At which biaxial strain in its plane does the minimum direct gap of GaInSeS (single layer) come to 2.941 eV, within 0.010 eV? We settle this by calculations with HSE06@PBE in GPAW. All structures were first relaxed with r2SCAN and then used as they were. Calculations are available only at the following settings: -0.75, 0, +0.75 and +1.5 %.

We begin at 0 % and obtain 3.029 eV. The value is above the target, but a single run does not show the direction, so we try -0.75 % next and obtain 3.098 eV. A straight line through the last two runs reaches the target at about +0.96 %. The nearest available setting is +0.75 %, which gives 2.947 eV. This is within the tolerance, so the search ends here after three runs.